Goal: a Fermi velocity of 3.30 ×10⁵ m/s, within 0.08 ×10⁵ m/s, among 8 crystals that contain carbon. Candidates are run singly with AM05 in ABINIT. Structural relaxation was done separately, with PBE, before these runs. Candidates and their mean atomic mass, known beforehand:

| candidate | mean atomic mass (u) |
|---|---|
| NbSiC2 (P3m1) | 36 |
| TiNbC2 (P-6m2) | 41 |
| SiC (Pmma) | 20 |
| NbCrC2 (P-6m2) | 42 |
| ZrNbC2 (P-6m2) | 52 |
| HfNbC2 (P-6m2) | 74 |
| SiC (rock salt) | 20 |
| TaSiC2 (P3m1) | 58 |

For crystals that contain carbon, earlier results link a higher mean atomic mass to a lower Fermi velocity in most cases. This trend guides which candidate comes next.

First run: HfNbC2, giving 2.98 ×10⁵ m/s.

The value is too low. TaSiC2, whose mean atomic mass is lower at 58 u, gives 3.31 ×10⁵ m/s.

The result lies within the tolerance, so the search stops at this crystal.